## Selecting among crystals of space group P4mm by maximum zone-centre phonon frequency without LO shift

Task: find which of 9 crystals of space group P4mm has a maximum zone-centre phonon frequency without LO shift of 257 cm⁻¹, within 10 cm⁻¹. Maximum zone-centre phonon frequency without LO shift is calculated one candidate at a time with PET-OMat-S in UPET 0.3.1.

The table lists the mean nearest-neighbour distance of every candidate, taken from earlier calculations.

| candidate | mean nearest-neighbour distance (Å) |
|---|---|
| FeCo2Pd | 2.501 |
| LaSmSb2Te2 | 3.186 |
| CoNi2WSi8 | 2.339 |
| CoNi2IrSi8 | 2.345 |
| TiNbCr2N2 | 2.041 |
| MnFe2Ni7Pd2 | 2.520 |
| HfNb5CN5 | 2.186 |
| CoIr3Si2Ge2 | 2.453 |
| FeNiPtW | 2.607 |

Among crystals of space group P4mm, a larger mean nearest-neighbour distance has mostly gone with a lower maximum zone-centre phonon frequency without LO shift in earlier results. The search uses this to choose candidates.

TiNbCr2N2 is calculated first and gives 584 cm⁻¹. The value is too high. FeNiPtW, whose mean nearest-neighbour distance is larger at 2.607 Å, gives 240 cm⁻¹. Estimating linearly, the target corresponds to a mean nearest-neighbour distance of about 2.579 Å. MnFe2Ni7Pd2, at 2.520 Å, is run next and gives 272 cm⁻¹. The search rule, applied to the data collected, narrows the required mean nearest-neighbour distance to between 2.520 Å and 2.607 Å. None of the candidates still untested lies inside these limits. MnFe2Ni7Pd2 came closest, with 272 cm⁻¹. The search is therefore stopped without a crystal that meets the target of 257 cm⁻¹.